There are 8 candidates, all of them crystals that contain magnesium. We want one with an effective hole mass of 0.50 mₑ, accurate to 0.02 mₑ. The calculations use AM05, run in Quantum ESPRESSO.

Before starting, we collect the band gap of each candidate. These results come from earlier calculations and appear in the table below.

```
candidate,structure,band gap (eV)
MgBeCd2Te4,P3m1,1.26
BaMg2Sb2,P-3m1,0.85
MgO,rock salt,4.56
Mg2GeO4,spinel,3.18
MgZn2BeTe4,P3m1,1.69
MgTe,rock salt,0.45
MgS,rock salt,2.73
MgSe,rock salt,1.81
```

Earlier results give us a guide for crystals that contain magnesium. The band gap and the effective hole mass mostly rise together in them. So a larger band gap points to a larger effective hole mass.

1. Step 1: calculate BaMg2Sb2. The result is 0.23 mₑ.
2. That value is too low. A larger band gap should help, so we try MgS (2.73 eV). The result is 0.49 mₑ.

The tolerance is met. We have found the crystal after two runs.